A search over films that contain antimony for a given electron affinity

The task is to pick out, from 12 films that contain antimony, a crystal whose electron affinity is 3.728 eV within 0.030 eV. Each candidate is calculated in turn with LDA, using SIESTA. The crystal structures were relaxed beforehand with a different method, PBE.

For reference, these are the band gaps of the candidates, known from earlier calculations:

```
candidate         crystal structure    film  band gap (eV)
In5Sb2As3(100)                 Imm2   6.8 Å            0.5
BaMg2Sb2(10-11)               P-3m1   7.4 Å            1.0
ZnCdSb4(110)                   F222   4.6 Å            0.2
Ga3SbAsP(11-20)                P3m1   8.2 Å            0.9
AlGaInSb3(11-20)               P3m1   9.0 Å            0.8
AlGa2Sb3(100)                  Imm2   4.4 Å            1.1
Al3GaSb4(11-20)                 R3m   4.4 Å            1.4
AlIn2SbAs2(100)                Imm2   4.4 Å            1.3
Ga3SbAs2(010)                  Imm2  18.8 Å            0.3
GaAlSb2(010)                     Cm   8.8 Å            0.8
Al6SbAs4P(010)                   Cm  18.4 Å            0.8
Al4GaSb5(11-20)                 R3m   8.8 Å            0.8
```

Earlier results for films that contain antimony show that those with a larger band gap mostly have a smaller electron affinity, so I used that to guide the choice.

The first calculation, for AlGaInSb3(11-20), gave 3.997 eV. The value is too high, so the next choice was AlGa2Sb3(100), whose band gap is larger at 1.1 eV. It came out at 3.902 eV. That is too high, so the next candidate has a larger band gap: AlIn2SbAs2(100), with 1.3 eV. It gave 3.930 eV. Here the rule of thumb failed: AlIn2SbAs2(100) moved the result away from the target. Other things besides the band gap play a part, and the search went on. Since the result is above the target, I moved to a larger band gap and took Al3GaSb4(11-20) (1.4 eV), which gave 3.715 eV. That matches the target of 3.728 eV within the tolerance, so this is the crystal I was looking for. It took four runs to find it.